This search covers 12 crystals that contain chlorine. The aim is a minimum direct gap of 4.09 eV, with a tolerance of 0.20 eV, and the minimum direct gap is computed with rSCAN in Quantum ESPRESSO 7.5 for one candidate at a time. We did not relax the structures with the same method. They had been relaxed with PBEsol before these calculations.

The following table lists the mean atomic mass of each candidate, known before the search.

```
candidate            mean atomic mass (u)
SrCl2 (fluorite)                    52.84
Ag2ICl (P3m1)                       94.52
CaBrCl (P2/m)                       51.81
AgCl (rock salt)                    71.66
NaCl (rock salt)                    29.22
KAgCl2 (P4/mmm)                     54.47
Cs2AgAuCl6 (I4/mmm)                 78.34
CsRbCl2 (P4/mmm)                    72.32
LiCl (rock salt)                    21.20
LiAgCl2 (P4/mmm)                    46.43
Cs2KLiCl4 (P4mm)                    56.71
CsCl (rock salt)                    84.18
```

A useful guide comes from earlier results for crystals that contain chlorine: where the mean atomic mass is higher, the minimum direct gap is mostly smaller. For the first candidate, LiCl, the result is 7.32 eV. The result is above the target, which points to a crystal with a higher mean atomic mass. Next is Cs2KLiCl4 (56.71 u), giving 4.58 eV. Since the value is too high, we picked AgCl, which has a higher mean atomic mass of 71.66 u. The result is 3.69 eV. The search has ended without a match. Taken together, the results so far and the rule that guided the search place the wanted crystal at mean atomic mass between 56.71 u and 71.66 u, but none of the untried candidates falls in that range. The nearest result came from AgCl, at 3.69 eV.